Among 11 crystals of four elements, a crystal with an effective electron mass of 0.22 mₑ, within 0.01 mₑ, is sought. Candidates are calculated one after another with r2SCAN, using VASP 6.6.1.

The table below lists the band gap of each candidate, as obtained in earlier calculations.

| candidate | structure | band gap (eV) |
|---|---|---|
| AlGa2In3N6 | Amm2 | 0.91 |
| CuAg5As2S8 | C2 | 0.63 |
| Ga2AgAuS4 | P222_1 | 1.19 |
| ZrHfGe2O8 | I-4 | 4.69 |
| GaIn5As3P3 | P3m1 | 0.37 |
| Mg2Zn2SeS3 | Pmm2 | 2.79 |
| ZrHfSn2O6 | P4mm | 1.64 |
| BaCaSnO4 | Cmc2_1 | 3.27 |
| Al2GaInS6 | P-6m2 | 0.71 |
| GaInHgTe4 | I-4 | 0.84 |
| Sr3HfPb2O9 | Cmmm | 1.10 |

Among crystals of four elements, earlier results indicate that a larger band gap mostly goes with a larger effective electron mass. The search uses this as a guide.

The search starts with Ga2AgAuS4, for which the calculation gives 0.18 mₑ. As the value is too low, a candidate with a larger band gap is selected, namely Mg2Zn2SeS3, with 2.79 eV. Its result is 0.22 mₑ. The crystal thus meets the target of 0.22 mₑ, and the search concludes.